**Finding the pressure that gives TiPbSO2 (P4/mmm) a chosen lattice parameter c**

We seek the pressure at which TiPbSO2 (P4/mmm) has a lattice parameter c of 4.8907 Å, to within 0.0070 Å. The answer comes from PBEsol calculations run in SIESTA. Calculations are available only at 0, 2.5, 5 and 7.5 GPa.

At 5 GPa, the first calculation gives 4.7933 Å. So far the value is too low. The relevant fact is that pressure usually shortens the lattice parameters. Accordingly, 0 GPa is tried next. Its result is 4.8859 Å. This lies within the tolerance of the target, and the search ends.